## Finding the strain along [100] under uniaxial stress that gives Ga (Cmce) a chosen electron mean free path at 300 K

PBEsol calculations in the unnamed plane-wave code are used to find the strain along [100] under uniaxial stress at which the electron mean free path at 300 K of Ga (Cmce) equals 13.47 nm to within 0.07 nm. Runs are available at -1, -0.5, 0, +0.5 and +1 % and at no other settings.

We begin at 0 % and obtain 12.76 nm.

That is below the target. To learn which way to go we need a second point, and at −0.5 % the result is 13.12 nm.

Drawing a straight line through the last two points puts the target near −0.99 %. We run the closest available setting, −1 %, and obtain 13.47 nm.

That is within the tolerance, and the search stops here, after three runs in total.